## Determination of the share of Se replaced by S required for a target band gap in GaInTeSe (single layer)

The band gap of GaInTeSe (single layer) was calculated with the unnamed code at the PBEsol level for several values of the share of Se replaced by S, until a value of 0.287 eV was reached within 0.020 eV. Only the settings 0, 33.3, 66.7 and 100 % could be sampled in the calculations.

A value of 0.406 eV resulted from the initial run at 0 %. The first run sat at the edge of the available settings and exceeded the target. The search therefore moved inward to 66.7 %, where the result was 0.152 eV.

The target is reached at about 31 % according to a straight line through the last two results. At 33.3 %, the closest available setting, 0.281 eV was found. This result agrees with the target within the tolerance, so that no further runs were required.

A complete list of the runs, given in the order of execution, is provided in the table below.

| share replaced (%) | band gap (eV) |
|---|---|
| 0 | 0.406 |
| 66.7 | 0.152 |
| 33.3 | 0.281 |